The aim is to find, among 16 crystals that contain silicon, one with a mean nearest-neighbour distance of 2.6546 Å, within a tolerance of 0.0300 Å. The calculations use r2SCAN in VASP 6.6.1 and are done one candidate at a time.

Before the search, we already know the mean atomic mass of each candidate, as listed below.

| candidate | mean atomic mass (u) |
|---|---|
| TiNbSi2 (P4/mmm) | 49.2 |
| ZrHf5Si2O16 (I-4m2) | 54.0 |
| Be2SiSnAs4 (I-4) | 58.1 |
| WSiAs (P4/nmm) | 95.6 |
| HfTi2IrSi4 (Pm) | 72.3 |
| Pd2Si (P-62m) | 80.3 |
| SiGe (Imm2) | 50.4 |
| SiGe2Sn (P6_3mc) | 73.0 |
| ZnCu2SiSe3S (P1) | 61.2 |
| Si3Ge2O10 (Imm2) | 26.0 |
| Co2NiSi6 (P-3m1) | 38.3 |
| BeSiN2 (P3m1) | 16.3 |
| FeSi2 (fluorite) | 37.3 |
| ZrTaSiGe (Pmm2) | 93.2 |
| ZrTi2PtSi4 (Pm) | 61.8 |
| Mg2TiSiO6 (Cm) | 22.1 |

For crystals that contain silicon, earlier results suggest that a higher mean atomic mass usually comes with a larger mean nearest-neighbour distance, and the search follows this.

First we calculate Co2NiSi6, which gives 2.2839 Å.

Since the value falls short of the target, ZrTi2PtSi4 was taken next because of its higher mean atomic mass of 61.8 u. The result is 2.4977 Å.

From a linear estimate based on the last two results, the target should lie at a mean atomic mass of roughly 79.0 u. We take Pd2Si, whose mean atomic mass of 80.3 u is nearest, and get 2.4625 Å.

Pd2Si moves the result away from the target, against what its mean atomic mass would suggest. The search continues with this in mind. Since the value falls short of the target, ZrTaSiGe was taken next because of its higher mean atomic mass of 93.2 u. The result is 2.6620 Å.

This crystal is the one the search was for. It took four runs to find it.